Which of 12 crystals of space group P-3m1 that contain oxygen has a volume per atom of 15.3 Å³, within 0.2 Å³? To answer this, the volume per atom was calculated one candidate at a time using PBEsol in Quantum ESPRESSO 7.5. The table below lists the known mean atomic mass of all the candidates.

```json
[
  {"candidate": "Na2CuO2", "mean atomic mass (u)": 28.3},
  {"candidate": "BaLi2MgP2O8", "mean atomic mass (u)": 26.1},
  {"candidate": "Mn2CdSiO6", "mean atomic mass (u)": 34.6},
  {"candidate": "YAl2InO6", "mean atomic mass (u)": 35.4},
  {"candidate": "Ag2W3O9", "mean atomic mass (u)": 65.1},
  {"candidate": "GaInCu2O4", "mean atomic mass (u)": 47.0},
  {"candidate": "CdCu2SiO4", "mean atomic mass (u)": 41.4},
  {"candidate": "ScAl2GaO6", "mean atomic mass (u)": 26.5},
  {"candidate": "Ba3CaRu2O9", "mean atomic mass (u)": 53.2},
  {"candidate": "Ba3SrTa2O9", "mean atomic mass (u)": 67.0},
  {"candidate": "ReW2O9", "mean atomic mass (u)": 58.2},
  {"candidate": "Ba2MgO3", "mean atomic mass (u)": 57.8}
]
```

Previous results for crystals of space group P-3m1 that contain oxygen reveal a tendency for a higher mean atomic mass to accompany a larger volume per atom, and the candidates were chosen with this in mind.

I started with ScAl2GaO6, and its volume per atom comes out as 10.0 Å³.

This is too low, so the next candidate should have a higher mean atomic mass: Ba3SrTa2O9, with a mean atomic mass of 67.0 u, which gives 15.3 Å³.

This value is sufficiently close to the target, so this crystal is the one the search was aiming for.